## The biaxial strain in the (0001) plane at which AlSb (wurtzite) reaches a target minimum direct gap

The question here is which biaxial strain in the (0001) plane sets the minimum direct gap of AlSb (wurtzite) to 0.81 eV, within 0.02 eV, and we answer it with AM05 calculations in Elk. Before these calculations, the crystal structures are relaxed with PBEsol. Calculations are possible at -1.5, -0.75, 0, +0.75 and +1.5 % and at no intermediate or further settings.

At +1.5 %, the first run yields 0.77 eV.

A first result below the target at the outermost setting leaves only one direction open. The search therefore turns to 0 % and finds 1.00 eV.

The target falls between the results for 0 % and +1.5 %. We calculate at +0.75 %, which lies in that interval, and obtain 0.89 eV.

The target of 0.81 eV lies between the results for +0.75 % and +1.5 %, two neighbouring settings, but neither result falls within the tolerance. The closer of the two is +1.5 %, with 0.77 eV. A straight line between both results reaches the target at about +1.25 %.